## Finding the biaxial strain in the (0001) plane that gives AlGaSbAs (R3m) a chosen in-plane stress

For AlGaSbAs (R3m), the task is to find the biaxial strain in the (0001) plane at which the in-plane stress equals 2.3 GPa to within 0.2 GPa. The runs below are PBE+D3(BJ) calculations done in CP2K. The runs can only be made at the following settings: -2, -1, +1 and +2 %.

We start at -2 %. This gives -2.7 GPa. We know that more stretching needs more tensile stress. With the current value too low, this points to +1 % as the next setting, which gives 1.2 GPa.

A linear estimate from the last two runs puts the target near +1.8 %. The nearest setting we can use is +2 %. It gives 2.3 GPa. That is close enough to 2.3 GPa, and no further runs are needed.

The following table shows each of the runs described above, in chronological order.

| strain (%) | in-plane stress (GPa) |
|---|---|
| -2 | -2.7 |
| 1 | 1.2 |
| 2 | 2.3 |